## Identification among crystals that contain aluminium of a crystal with a given estimated Vickers hardness

The question addressed here is which of 9 crystals that contain aluminium reaches an estimated Vickers hardness of 6.5 GPa, with a tolerance of 0.4 GPa. It is answered by calculating the estimated Vickers hardness with AM05 in SIESTA 5.4.2, candidate by candidate. The following table lists the mean nearest-neighbour distance of the candidates, taken from previous calculations.

| candidate | structure | mean nearest-neighbour distance (Å) |
|---|---|---|
| AlGaIn2As4 | P-42m | 2.5307 |
| AlGaInAs3 | P3m1 | 2.4942 |
| AlP | zinc blende | 2.3788 |
| AlGaIn2Sb4 | P-42m | 2.7275 |
| AlN | wurtzite | 1.8942 |
| GaAlSb2 | R3m | 2.6696 |
| AlB3P4 | P-43m | 2.0602 |
| AlSb | wurtzite | 2.6789 |
| Al2SbP | P-4m2 | 2.4864 |

Previous results for crystals that contain aluminium suggest that the estimated Vickers hardness is mostly lower when the mean nearest-neighbour distance is larger, and the candidates are chosen accordingly. The search begins with AlGaIn2Sb4, for which the calculated estimated Vickers hardness is 3.6 GPa. With the value too low, AlGaIn2As4 is chosen next for its smaller mean nearest-neighbour distance of 2.5307 Å. The calculation returns 5.0 GPa. A linear estimate from the two most recent results places the target near a mean nearest-neighbour distance of 2.3198 Å. The closest remaining candidate is AlP (2.3788 Å), which yields 7.0 GPa. A straight line through the last two results puts the target at a mean nearest-neighbour distance of about 2.4168 Å. Among the remaining candidates, Al2SbP comes nearest, with 2.4864 Å, and it gives 5.5 GPa. The search ends here without a match. Judging by the results obtained so far and by the rule that guided the search, the crystal sought should have a mean nearest-neighbour distance between 2.3788 Å and 2.4864 Å, yet none of the candidates not yet computed falls within that interval. The closest value found was that of AlP, at 7.0 GPa.